Finding a crystal with a chosen work function among films that contain silicon

The question here is which of 11 films that contain silicon has a work function of 4.30 eV, within 0.02 eV. We calculate the work function for one candidate at a time, using PBE in the unnamed code. From earlier calculations, the mean nearest-neighbour distance of each candidate is already known. The values are listed below.

```
candidate         crystal structure    film  mean nearest-neighbour distance (Å)
TaSi2SnC2(11-20)               P3m1   4.7 Å                               2.0028
PdPtSiGe(010)                Pmc2_1  12.3 Å                               2.4310
ZrTiSi2Ge2(110)                F222   4.4 Å                               2.5661
WSiC2(11-20)                 P6_3mc   4.7 Å                               1.8810
TiSiGe(001)                    C2/c   6.5 Å                               2.5672
CoNiSiGe(100)                  P2_1   4.6 Å                               2.2849
CoIrSi4(101)                 P4/mmm  12.8 Å                               2.3064
Si2GeSn(110)                 P4/mmm   5.4 Å                               2.5931
LuRu2Si2(100)                I4/mmm   4.2 Å                               2.4762
YNbBe2Si2(11-20)              P-3m1   5.6 Å                               2.4049
Pt2SiGe(100)                   Pmma   9.9 Å                               2.4682
```

In films that contain silicon, as earlier results show, the work function mostly decreases as the mean nearest-neighbour distance becomes larger. This served as our guide in the search. First we calculate PdPtSiGe(010) and obtain 4.68 eV. Since the value is too high, the next choice is Si2GeSn(110), with a larger mean nearest-neighbour distance of 2.5931 Å. Its result is 4.32 eV. Since this crystal meets the target, we stop here.